At which biaxial strain in its plane does the minimum direct gap of Sn3Se2S4 (single layer) reach 0.99 eV, within 0.01 eV? I answer this question with calculations using PBEsol in VASP 6.6.1. The available data are limited to the settings 0, +0.75, +1.5 and +3 %.

The run at +3 %, with which I began, gives 1.04 eV.

I began at one end of the range of settings, and the result there was too high. All remaining candidates lie on the opposite side, so the second run uses +0.75 %. It gives 0.96 eV.

A linear estimate from the last two results places the target near +1.59 %. I therefore ran at +1.5 %, the closest setting available, which gives 0.99 eV.

That is close enough to 0.99 eV, and the search is complete.